We want the biaxial strain in the (001) plane at which Mg2GeSnN4 (Pc) has a volume per atom of 13.04 Å³, to within 0.03 Å³. To find it we run PBE in Quantum ESPRESSO 7.5 at several settings. Runs are possible only at -1, 0, +1 and +2 %.

The first run, at 0 %, gives 13.20 Å³.

The value so far is too high. Since stretching a crystal usually gives it more volume, the next setting to try is -1 %, which gives 13.03 Å³.

That is within the tolerance, so the search ends here.

Interpolation between our runs puts the exact value of 13.04 Å³ at roughly -0.94 %.